**Searching indium-doped crystals for a given substitution energy**

Find which of 10 indium-doped crystals has a substitution energy within 0.100 eV of -0.505 eV. Each candidate is calculated in turn, using PET-MAD-S 1.6 in UPET. We begin with the change in volume per atom of each candidate, known from earlier calculations.

| candidate | crystal structure | defect | change in volume (%) |
|---|---|---|---|
| Cu3AuSn4 | P2/m | In-doped, cell of 32 atoms | -0.13 |
| Ta6SnPb | Pm-3 | In-doped, cell of 32 atoms | -0.38 |
| ZnCd3S4 | P-43m | In-doped, cell of 32 atoms | 0.22 |
| VAl3 | I4/mmm | In-doped, cell of 36 atoms | 1.52 |
| VSiC2 | P3m1 | In-doped, cell of 32 atoms | 3.15 |
| WSiGe | Amm2 | In-doped, cell of 24 atoms | 2.01 |
| Si3Ge11 | Cm | In-doped, cell of 28 atoms | 1.61 |
| Sr2Cu3O5 | Cmmm | In-doped, cell of 40 atoms | 2.20 |
| Au | bcc | In-doped, cell of 32 atoms | 0.37 |
| SiGeO4 | Cmmm | In-doped, +1.6% biaxial strain in the (001) plane, cell of 24 atoms | 2.80 |

Among indium-doped crystals, a larger change in volume per atom has mostly gone with a higher substitution energy in earlier results, and we use this to choose. Candidate 1 is In-doped Si3Ge11, with a substitution energy of 0.395 eV. Above target, so the next candidate has a smaller change in volume per atom. This is In-doped Au, at 0.37 %, giving -0.475 eV. This crystal therefore meets the requirement, which ends the search.